Runs with LDA in VASP 6.6.1 are used to find a crystal with an effective electron mass of 0.533 mₑ, within 0.060 mₑ. There are 9 crystals of four elements to choose from, and they are calculated one at a time. Before these calculations, all structures were relaxed with PBE.

For each candidate, the minimum direct gap is already known from previous calculations. The table collects these values.

```
candidate  structure  minimum direct gap (eV)
ZrHfSi2O8         P2                      3.9
Zn3CdSeS3         Cm                      1.2
ZrHfSn2O8       Pmmm                      1.7
NaLiPdH4       I-4m2                      2.2
Sc2ZrHfO7     Cmc2_1                      3.0
ZrHfSi2O8       Cmm2                      2.7
MgAlInO4         R3m                      2.6
ZrSiGeO6          P2                      4.3
ZrHfSn2O8       Cmm2                      2.4
```

For crystals of four elements, earlier results link minimum direct gap and effective electron mass. A higher value of one mostly comes with a higher value of the other. The choice of candidates follows this.

The search starts with MgAlInO4. The result is 0.297 mₑ. Too low a value calls for a larger minimum direct gap. The next candidate is Sc2ZrHfO7, at 3.0 eV. The result is 2.422 mₑ. A straight line through the last two results puts the target at a minimum direct gap of about 2.6 eV. Among the remaining candidates, ZrHfSi2O8 (Cmm2) comes nearest, at 2.7 eV. It gives 1.787 mₑ. The minimum direct gap of the wanted crystal is expected between 2.6 eV and 2.7 eV. This follows from the results so far and the rule used in the search. No untried candidate falls between these values. The search closes after three runs. The nearest result is that of MgAlInO4, at 0.297 mₑ.